Using PET-OMAD-S in UPET, we calculate the lattice parameter a of HfSnO3 (cubic perovskite) at several values of the pressure until it reaches 4.0132 Å, within 0.0040 Å. Here the available settings are 0, 3, 6 and 12 GPa, and results exist for no others.

A first calculation at 0 GPa yields 4.0948 Å.
The result up to now is too high. It is known that pressure usually shortens the lattice parameters, so the setting should be changed in that sense, and we therefore try 3 GPa, obtaining 4.0722 Å.
The linear estimate from the last two runs is about 10.8 GPa, so the next run is at the nearest available setting, 12 GPa. It gives 4.0138 Å.
This is within the tolerance, so the search ends here after three runs.